Screening crystals of space group R3m by band gap

Which of 14 crystals of space group R3m has a band gap of 5.078 eV, within 0.200 eV? The band gap is calculated for one candidate at a time with DD-RSH-CAM in VASP 6.6.1. The structures used here are not relaxed with the same method. They were relaxed earlier with r2SCAN.

For every candidate, the mean atomic mass is already known. It is listed in the table below.

| candidate | mean atomic mass (u) |
|---|---|
| B5As4P | 38.5 |
| MgZnSe2 | 61.9 |
| Ga2O3 | 37.5 |
| LiAlO2 | 16.5 |
| InPbAsSe | 119.0 |
| MgZnO2 | 30.4 |
| Ga4AsP3 | 55.8 |
| LiGaO2 | 27.2 |
| GaInCdO4 | 51.6 |
| MgGa2O4 | 32.5 |
| MgZnS2 | 38.5 |
| MgSe | 51.6 |
| Al2O3 | 20.4 |
| AgGaS2 | 60.4 |

To decide which candidate to try, we use what is known about crystals of space group R3m. Earlier results show that those with a higher mean atomic mass mostly have a smaller band gap.

1. Starting with MgZnS2, we obtain 4.670 eV.
2. To raise the result, we choose a lower mean atomic mass. The candidate MgGa2O4 (32.5 u) gives 6.123 eV.
3. To lower the result, we choose a higher mean atomic mass. The candidate Ga2O3 (37.5 u) gives 4.957 eV.

The value is within the tolerance. This crystal is therefore the one sought, and the search ends after three runs.